## Screening gallium-doped crystals for a target maximum gap near the Fermi level

One candidate at a time, the maximum gap near the Fermi level of 12 gallium-doped crystals is calculated with PBEsol in VASP 6.6.1 until one lies within 0.100 eV of 1.012 eV. Each candidate's change in volume per atom, known from earlier calculations, appears in the following table.

| candidate | crystal structure | defect | change in volume (%) |
|---|---|---|---|
| AlCdAsSe | R3m | Ga-doped, cell of 28 atoms | 0.04 |
| CdS | zinc blende | Ga-doped, cell of 32 atoms | -0.31 |
| Y3Sc3InN7 | R3m | Ga-doped, cell of 42 atoms | -0.49 |
| Si | diamond | Ga-doped, cell of 54 atoms | 0.22 |
| Ca2ZnN2 | I4/mmm | Ga-doped, cell of 25 atoms | -0.17 |
| SiGeO4 | Cmmm | Ga-doped, +1% biaxial strain in the (001) plane, cell of 24 atoms | 1.96 |
| In2CdSe4 | P-42m | Ga-doped, cell of 28 atoms | -0.23 |
| Si3GeO8 | Cmmm | Ga-doped, cell of 24 atoms | 3.43 |
| AlIn2N3 | P3m1 | Ga-doped, cell of 24 atoms | 0.62 |
| TiO2 | P4_2/mnm | Ga-doped, +1.2% biaxial strain in the (001) plane, cell of 24 atoms | 0.17 |
| Si3SnO8 | C2 | Ga-doped, cell of 24 atoms | 2.41 |
| Mg3CdO4 | P-4m2 | Ga-doped, cell of 32 atoms | 0.37 |

Among gallium-doped crystals, a larger change in volume per atom has mostly gone with a larger maximum gap near the Fermi level in earlier results. The choice of candidates follows this trend.

First in line is Ga-doped Mg3CdO4, whose maximum gap near the Fermi level is 1.450 eV.

This is too high, so a crystal with a smaller change in volume per atom is next: Ga-doped Ca2ZnN2, with -0.17 %. It gives 0.614 eV.

According to a straight line through the last two points, a change in volume per atom of about 0.09 % should meet the target. The closest remaining choice, Ga-doped AlCdAsSe at 0.04 %, gives 0.919 eV.

Thus the crystal being looked for is found after three runs.